We want the band gap of ZnCd2C3N6 (C2/m) at 2.75 eV, within 0.01 eV, and need the biaxial strain in the (010) plane that gets us there. Method: r2SCAN+D3(BJ)-ATM, program: the unnamed code. The available settings are limited to -1, 0, +1 and +2 %, and the answer must be sought among these.

Starting point 0 %, result 2.73 eV. Below target. A second run at +1 % should show the direction. It gives 2.64 eV. Wrong direction. We switched to −1 % on the other side and got 2.75 eV. This falls within the tolerance of the target, and the search ends after three runs.